Among 9 films that contain calcium, I looked for one with an electron affinity of 3.644 eV to within 0.090 eV, running r2SCAN+rVV10 in the unnamed code on one candidate after the other. Here is the mean nearest-neighbour distance of each candidate, taken from earlier calculations:

| candidate | crystal structure | film | mean nearest-neighbour distance (Å) |
|---|---|---|---|
| CaClF(11-20) | P6_3/mmc | 3.9 Å | 2.3708 |
| CaF2(110) | fluorite | 15.1 Å | 2.3077 |
| Ca2PtO4(100) | Pbam | 14.3 Å | 2.0974 |
| Sr2Ca2BiSbO(100) | I4mm | 9.5 Å | 2.7228 |
| Ca4P2O(100) | I4/mmm | 11.3 Å | 2.5044 |
| SrCaCu2P2(11-20) | P-3m1 | 8.0 Å | 2.4678 |
| BaSrCa2Sb2O(100) | I4mm | 4.8 Å | 2.7086 |
| Ca2PbO4(010) | Pbam | 19.8 Å | 2.2047 |
| Ca4As2O(100) | I4/mmm | 4.5 Å | 2.5557 |

Earlier results for films that contain calcium show that those with a larger mean nearest-neighbour distance mostly have a smaller electron affinity. That guides the choice of the next candidate.

The search begins with CaClF(11-20), which gives 2.206 eV.

To bring the value up, the next candidate has a smaller mean nearest-neighbour distance: Ca2PtO4(100) (2.0974 Å). The result is 3.784 eV.

Too high. The next candidate is Ca2PbO4(010), whose mean nearest-neighbour distance is larger at 2.2047 Å, and it gives 3.195 eV.

No hit this time. The computed values point to a mean nearest-neighbour distance between 2.0974 Å and 2.2047 Å for the crystal we are after, and no remaining candidate sits in that range. Ca2PtO4(100) came closest with 3.784 eV.